The task is to find the thickness of a film with (11-20) faces at which ZnCdO2 (P3m1) has a band gap of 1.03 eV, within 0.02 eV. Calculations with LDA, run in SIESTA, provide the answer. These calculations start from structures that had already been relaxed with PBEsol. The available runs cover 5.1, 6.8, 8.4 and 10.1 Å and nothing in between.

A first run at 10.1 Å returns 0.75 eV. With the first run at an extreme setting already falling short, the search can move in one direction only. It continues with 8.4 Å and obtains 0.85 eV. The direction was right, but the step was too short. A run at 6.8 Å, further along, yields 1.02 eV. This lies close enough to the target to end the search.